## The pressure at which VHI (P6_3/mmc) reaches a given density

This part of the data set asks at which pressure the density of VHI (P6_3/mmc) reaches 4.626 g/cm³, within 0.030 g/cm³. The answer comes from calculations with PET-OMat-S in UPET. Calculations exist at 0, 2, 4 and 8 GPa. Settings in between were not run.

A first run is made at 2 GPa. It gives 4.438 g/cm³.
The current value is too low, and pressure raises the density. The search therefore moves to 4 GPa, which gives 4.640 g/cm³.
Since this falls within the tolerance, the search is complete.
If one interpolates between the runs, a value of exactly 4.626 g/cm³ corresponds to about 3.86 GPa.